The aim is to find, among 16 crystals of space group P6_3mc, one with a bulk modulus of 108.64 GPa to within 7.00 GPa. Each candidate is calculated in turn with PET-OMat-S in UPET 0.3.1.

Below is the mean nearest-neighbour distance of each candidate, as obtained in earlier calculations.

| candidate | mean nearest-neighbour distance (Å) |
|---|---|
| SiC | 1.89 |
| MgHgS2 | 2.50 |
| KMgAs | 2.89 |
| LiMgSb | 2.86 |
| HfSiC2 | 1.96 |
| Si3GeC2 | 1.99 |
| ZnBeS2 | 2.18 |
| TiCrAlC | 2.18 |
| Ga5C3N | 1.99 |
| CdCu2O3 | 2.00 |
| WSiC2 | 1.94 |
| In5C3N | 2.22 |
| HfTiSbP | 2.59 |
| TaCrAlC | 2.21 |
| HfFe4W | 2.51 |
| AlGa2Bi3 | 2.80 |

In earlier results for crystals of space group P6_3mc, the mean nearest-neighbour distance and the bulk modulus mostly moved in opposite directions, with a larger mean nearest-neighbour distance matching a lower bulk modulus. This informs which candidate comes next. We begin with Ga5C3N, which gives 128.01 GPa. The result exceeds the target. We move to a larger mean nearest-neighbour distance and take ZnBeS2 (2.18 Å), which yields 77.87 GPa. Linear estimate from the last two results: a mean nearest-neighbour distance of about 2.06 Å. The nearest remaining candidate, CdCu2O3 at 2.00 Å, gives 109.89 GPa. The result is close enough to 108.64 GPa, and this crystal completes the search.